# Finding a crystal with a specified band gap among crystals of three elements

We ask which of 10 crystals of three elements has a band gap of 1.129 eV, within 0.090 eV. We compute the band gap for one candidate at a time with BLYP in VASP. We used structures relaxed previously with r2SCAN.

The table below lists the known mean atomic mass of each candidate.

<table>
<tr><th>candidate</th><th>structure</th><th>mean atomic mass (u)</th></tr>
<tr><td>W4SiGe7</td><td>Imm2</td><td>105.99</td></tr>
<tr><td>Ge2N2O</td><td>Cmc2_1</td><td>37.85</td></tr>
<tr><td>SnSiO4</td><td>P2</td><td>35.13</td></tr>
<tr><td>TaCrO4</td><td>I4_1md</td><td>49.49</td></tr>
<tr><td>Nb2Pd3Te8</td><td>Pbam</td><td>117.37</td></tr>
<tr><td>Ag3AsO4</td><td>R3c</td><td>57.82</td></tr>
<tr><td>Si2GeSn2</td><td>Imm2</td><td>73.24</td></tr>
<tr><td>HfNb5N6</td><td>P-6m2</td><td>60.59</td></tr>
<tr><td>Ru3WO8</td><td>Immm</td><td>51.25</td></tr>
<tr><td>LaInO</td><td>P4/nmm</td><td>89.91</td></tr>
</table>

Earlier results for crystals of three elements show that a higher mean atomic mass mostly goes with a smaller band gap. This trend guides the choice of candidates.

We compute Ge2N2O first and obtain 2.946 eV. The value lies above the target, so we move to a higher mean atomic mass. LaInO has 89.91 u and gives 0.000 eV. The last two results define a straight line. It meets the target at a mean atomic mass of roughly 69.96 u. We take Si2GeSn2 (73.24 u), the nearest candidate left, and obtain 0.000 eV. Since the value is below the target, we try TaCrO4, with a lower mean atomic mass of 49.49 u. This gives 1.109 eV. The target, 1.129 eV, is thus met by this crystal. In total the search took four runs.